# Which pressure puts the elastic constant C11 of BeO (wurtzite) where I want it

Using PBEsol in VASP 6.6.1, I vary the pressure until the elastic constant C11 of BeO (wurtzite) is 492.2 GPa to within 3.0 GPa. My runs have to be done at one of 0, 3, 6 and 12 GPa.

First setting tried: 6 GPa. Result: 464.6 GPa. Below target. One run is not enough to choose a direction, so next is 3 GPa, giving 450.4 GPa. A straight line through the last two runs reaches the target at about 11.8 GPa. The nearest setting available is 12 GPa, which gives 492.0 GPa. Close enough to 492.2 GPa. Search done.